The task is to find, among 15 crystals that contain rhenium, one whose volume per atom is 15.258 Å³ to within 0.200 Å³. Each candidate is calculated in turn with PBE in SIESTA 5.4.2.

For each candidate, the mean atomic mass is known in advance. It is listed here.

| candidate | mean atomic mass (u) |
|---|---|
| ZrHfRe2W2 (Imm2) | 168.30 |
| ReO3 (ReO3 type) | 58.55 |
| ReW3O12 (P4/mmm) | 58.11 |
| MgReAs2 (R3m) | 90.09 |
| ReMoP2 (P-3m1) | 86.03 |
| Y3ReO8 (Cmcm) | 48.41 |
| Ca2TiReO6 (Fm-3m) | 41.02 |
| TaVRe (Imma) | 139.37 |
| Sr2MgReO6 (Fm-3m) | 48.17 |
| NiReS4 (P2/m) | 62.19 |
| Re3Mo (P-6m2) | 163.65 |
| ReMoO6 (P4/mmm) | 47.27 |
| TaNbRe2 (C2/m) | 161.57 |
| CrReS4 (P2/m) | 61.07 |
| YRe2SiC (Cmcm) | 100.28 |

Earlier calculations on crystals that contain rhenium show that the volume per atom mostly increases with the mean atomic mass. This rule, which we apply only to crystals that contain rhenium, guides the choice.

Our first choice is ReMoO6, which gives 13.759 Å³. Since the value is too low, we look for a higher mean atomic mass. NiReS4, at 62.19 u, gives 15.743 Å³. The linear estimate from the last two results is a mean atomic mass of about 58.54 u. We take ReO3, whose mean atomic mass of 58.55 u is nearest, and obtain 13.527 Å³. The value falls short, which points to a crystal with a higher mean atomic mass. For CrReS4 (mean atomic mass 61.07 u) the calculation yields 15.282 Å³. Since this crystal meets the target, the search is finished after four runs.